To identify which of 11 crystals of space group Amm2 reaches a maximum zone-centre phonon frequency without LO shift of 1432 cm⁻¹ within 60 cm⁻¹, the maximum zone-centre phonon frequency without LO shift is calculated candidate by candidate with PET-MAD-S 1.6+D3(BJ) as implemented in UPET. Earlier calculations provide the volume per atom for each candidate, as summarized below.

| candidate | volume per atom (Å³) |
|---|---|
| AlGa2B3N6 | 11.790 |
| Zn4Te2SeS | 24.260 |
| MoGeN2F4 | 14.801 |
| Al2B4SbN5 | 13.271 |
| Hg4Te2SeS | 31.013 |
| Al2B4PN5 | 12.713 |
| Al4SbAs3 | 24.145 |
| GaB5P2N4 | 11.785 |
| In4SbP3 | 27.449 |
| Al2B4AsN5 | 13.052 |
| AlB5Sb6 | 23.886 |

Earlier results indicate that, within crystals of space group Amm2, the maximum zone-centre phonon frequency without LO shift mostly falls as the volume per atom rises: those with a larger volume per atom have a lower maximum zone-centre phonon frequency without LO shift. The search was directed on this basis.

The search is begun with In4SbP3, giving 313 cm⁻¹.

The value is too low, and MoGeN2F4, having a smaller volume per atom of 14.801 Å³, is therefore examined. It gives 1211 cm⁻¹.

To raise the result, a crystal with a smaller volume per atom is selected: AlGa2B3N6 (11.790 Å³). Its calculation yields 1490 cm⁻¹.

This crystal is therefore the one that was sought, and the search was concluded after three runs.